Reaching a target minimum direct gap for GaN (wurtzite) by varying the shear strain between [0001] and [11-20]

To find the shear strain between [0001] and [11-20] for which the minimum direct gap of GaN (wurtzite) equals 1.591 eV within 0.008 eV, we run a series of RPBE calculations in SIESTA. The choice is restricted to the settings 0, +1.8, +3.6 and +5.4 %, since runs are possible at these values only.

The search begins at 0 %, with a result of 1.636 eV.

Next came +3.6 %, which gave 1.539 eV. It was chosen because the first run, made at the outermost setting, had produced a value that was too high, leaving only the settings on one side.

From a linear estimate based on the last two runs, the target lies at about +1.7 %. Running at +1.8 %, the nearest available setting, yields 1.595 eV.

This meets the tolerance, and the search ends here, having taken three runs in total.